Searching among crystals of space group P-3m1 for a chosen density of states near the Fermi level

Here, 8 crystals of space group P-3m1 are candidates for a density of states near the Fermi level of 0.316 states/eV per atom, with a tolerance of 0.020 states/eV per atom. Their densities of states near the Fermi level are calculated singly with AM05, run in VASP 6.6.1, until one fits. The geometries were not optimised in these calculations but taken from an earlier relaxation with r2SCAN. Each candidate's mean atomic mass is known from the outset and appears in the table below.

<table>
<tr><th>candidate</th><th>mean atomic mass (u)</th></tr>
<tr><td>HfWN2</td><td>98</td></tr>
<tr><td>K2IrF6</td><td>43</td></tr>
<tr><td>HfCrN2</td><td>65</td></tr>
<tr><td>In3Ni2</td><td>92</td></tr>
<tr><td>K2RhF6</td><td>33</td></tr>
<tr><td>HfMoN2</td><td>76</td></tr>
<tr><td>CaZn2Sb2</td><td>83</td></tr>
<tr><td>ZrHfN2</td><td>74</td></tr>
</table>

Earlier results for crystals of space group P-3m1 show that those with a higher mean atomic mass mostly have a lower density of states near the Fermi level, and this guides the choice among the candidates.

Beginning with CaZn2Sb2, the density of states near the Fermi level is found to be 0.040 states/eV per atom. With the value below the target, HfCrN2 is chosen for its lower mean atomic mass of 65 u. Its result is 0.354 states/eV per atom. Linear estimation gives a mean atomic mass of about 67 u for the target. Among the candidates left, ZrHfN2 lies nearest at 74 u, and its result is 0.365 states/eV per atom. The outcome for ZrHfN2 runs against the rule of thumb and takes the value away from the target. Other factors besides the mean atomic mass must play a part, and the search continues. Since the value is too high, the next candidate should have a higher mean atomic mass. HfMoN2, with 76 u, gives 0.318 states/eV per atom. That matches the target of 0.316 states/eV per atom, so this crystal is the one being looked for.